For AlBN2 (Amm2), find the pressure that gives a band gap of 2.14 eV, within 0.02 eV. Method rev-vdW-DF2, program Quantum ESPRESSO. The settings are limited to 0, 1, 2 and 4 GPa.

Start at 0 GPa, giving 2.51 eV. Since the first run already sat at an end of the range and came out too high, the search can only move the other way. 1 GPa gives 2.40 eV. A straight line through the last two runs reaches the target near 3.4 GPa. The nearest available setting is 4 GPa, which gives 2.13 eV. This lies within tolerance. No further runs are needed.

Each run made so far appears below, in the order it was made.

| pressure (GPa) | band gap (eV) |
|---|---|
| 0 | 2.51 |
| 1 | 2.40 |
| 4 | 2.13 |